At which biaxial strain in the (001) plane does In4SbAs3 (Cm) attain a density of 5.661 g/cm³, within 0.009 g/cm³? The question was addressed by a series of LDA calculations in SIESTA. The runs are restricted to the settings -1, 0, +1 and +2 %.

At 0 %, the first calculation yielded 5.716 g/cm³. As the result is too high and stretching a crystal usually lowers its density, the search was moved accordingly. With +2 %, 5.599 g/cm³ was obtained. From a straight line through the last two points, the target is expected at approximately +0.9 %, so the nearest available setting, +1 %, was used next, giving 5.657 g/cm³. The required value of 5.661 g/cm³ is reproduced within the tolerance. No further settings were tried.

All runs described above are listed in the following table in the order in which they were carried out.

| strain (%) | density (g/cm³) |
|---|---|
| 0 | 5.716 |
| 2 | 5.599 |
| 1 | 5.657 |